Goal: find which of 10 crystals that contain carbon has an elastic constant C44 of 128.32 GPa, within 6.00 GPa. We calculate the elastic constant C44 one candidate at a time with PET-MAD-S 1.6 in UPET 0.3.1. The table below gives the formation energy of each candidate, taken from earlier calculations.

| candidate | formation energy (eV/atom) |
|---|---|
| Hf2Nb2C3N (R3m) | -1.1057 |
| Nb4Ru2CN (P-3m1) | -0.5405 |
| HfTa2NbC4 (R3m) | -0.8400 |
| VMoC (I-4m2) | -0.2845 |
| ZrTi2WC4 (I-4m2) | -0.7641 |
| Hf3MoC4 (R-3m) | -0.8408 |
| Zr2Mo2SiC3 (P6_3mc) | -0.5288 |
| Ca3Hf3Si2C2 (P-4m2) | -0.2755 |
| W2Ge3C5 (I-4m2) | 0.5157 |
| Ti3MoC4 (I4/mmm) | -0.8354 |

In earlier results for crystals that contain carbon, those with a higher formation energy mostly showed a lower elastic constant C44. So we lean on the formation energy when choosing.

1. First candidate: Hf2Nb2C3N, with an elastic constant C44 of 183.78 GPa.
2. Too high, so we chose ZrTi2WC4, with a higher formation energy of -0.7641 eV/atom. It gives 132.26 GPa.

That matches 128.32 GPa within the tolerance, so this is our crystal.